The question is which strain along [110] under uniaxial stress brings the volume per atom of W3MoO12 (I4mm) to 14.28 Å³, within 0.01 Å³. Calculations with PET-OMat-S in UPET 0.3.1 answer it. The set of possible settings is limited to -1, 0, +1 and +2 %.

First setting: 0 %. Result: 14.32 Å³. The value so far is too high. It is known that stretching a crystal usually gives it more volume. This points to -1 %. The run there gave 14.28 Å³. This is close enough to 14.28 Å³. The search is complete.